We look for the crystal among 14 crystals that contain bromine whose minimum direct gap is 4.211 eV, within 0.200 eV, and calculate the minimum direct gap of one candidate at a time with HSE06@PBE in GPAW 26.7.0. All calculations start from structures that r2SCAN+D3(BJ) had already relaxed.

We already know the mean atomic mass of every candidate and list it below.

```
candidate         mean atomic mass (u)
HBr (I4mm)                        40.5
NbS2Br2 (P-1)                     63.4
HBr (Cmc2_1)                      40.5
MoTe4Br (P-1)                    114.4
ZrPbBr6 (P312)                    97.2
SiBr3 (C2/m)                      66.9
HfBr4 (P-43m)                     99.6
SnBr4 (P2_1/c)                    87.7
SrSnBr4 (P4/nmm)                  87.7
PbBr4 (P-43m)                    105.4
HgBr2 (Cmc2_1)                   120.1
NbSeSBr2 (C2/m)                   72.7
ZrBr4 (P2/c)                      82.2
SrPbBr4 (P4/nmm)                 102.4
```

Among crystals that contain bromine, a higher mean atomic mass mostly goes with a smaller minimum direct gap, as earlier results show. The search uses this to pick candidates.

1. The search starts with ZrPbBr6, whose minimum direct gap comes out at 3.901 eV.
2. The result falls short of the target. We turn to a crystal with a lower mean atomic mass, SnBr4 with 87.7 u, and obtain 3.690 eV.
3. Against expectation, SnBr4 lands further from the target. The mean atomic mass alone does not govern the result, so we keep searching. To raise the result, the next candidate is ZrBr4, whose mean atomic mass of 82.2 u is lower. It gives 4.215 eV.

With this result, the search has found the crystal it looks for.